# Finding a target density of states near the Fermi level among crystals that contain strontium

Among 11 crystals that contain strontium, the task is to find one with a density of states near the Fermi level of 0.35 states/eV per atom, within 0.01 states/eV per atom. Candidates were run with PBEsol in GPAW, one by one.

Previous calculations already provide the mean nearest-neighbour distance for all candidates. They are collected in the table.

```
candidate,structure,mean nearest-neighbour distance (Å)
SrMgCuBi2,P3m1,2.91
BaSrPb2O6,P4/mmm,2.29
SrIrGe3,I4mm,2.60
SrHfRu4Si4,C2/m,2.48
SrCu4CS,P-6m2,2.09
Sr5AlAg4,P4/mmm,3.33
Sr2TiRuO6,P4/mmm,2.10
SrMgCuSb2,P3m1,2.84
Sr2CuWO6,Fm-3m,2.10
SrHgN,P4_2/mmc,2.35
SrNiTeO,Cmcm,2.22
```

Earlier results for crystals that contain strontium show that those with a larger mean nearest-neighbour distance mostly have a higher density of states near the Fermi level. This guides the choice of the next candidate.

The search begins with SrMgCuSb2, which gives 0.45 states/eV per atom. Above the target, so the search turns to a smaller mean nearest-neighbour distance. For SrIrGe3, with a mean nearest-neighbour distance of 2.60 Å, the result is 0.34 states/eV per atom. This crystal is the one we were looking for, so the search stops here.